This search looks among 12 crystals of space group P4mm for a maximum zone-centre phonon frequency without LO shift of 170.02 cm⁻¹ within 20.00 cm⁻¹. Each candidate is calculated in turn with SevenNet-0 in SevenNet 0.13.0. Earlier calculations already provide mean nearest-neighbour distance for all candidates, summarised in this table.

| candidate | mean nearest-neighbour distance (Å) |
|---|---|
| TiNbCr2C2 | 1.9515 |
| SrCaRe2Bi4 | 3.0159 |
| Ga4NiCu4Au | 2.5564 |
| LiSnO3 | 2.0521 |
| K3Nb2BiO9 | 2.2041 |
| NiAgIr2 | 2.6440 |
| Re2MoTeO12 | 1.8737 |
| BaZrRuPbO6 | 2.1634 |
| ZnAl3FeNi3 | 2.4742 |
| Al5CoNi3Cu | 2.4934 |
| Co3Ni3Cu2 | 2.4782 |
| SrRu2PbO6 | 2.1210 |

Guiding the choice is a rule from earlier results for crystals of space group P4mm: as mean nearest-neighbour distance rises, maximum zone-centre phonon frequency without LO shift mostly falls.

A first calculation on BaZrRuPbO6 yields 640.36 cm⁻¹.

Too high. Next is SrCaRe2Bi4, whose mean nearest-neighbour distance of 3.0159 Å is larger, with a result of 159.57 cm⁻¹.

With this result the crystal that was looked for has been found.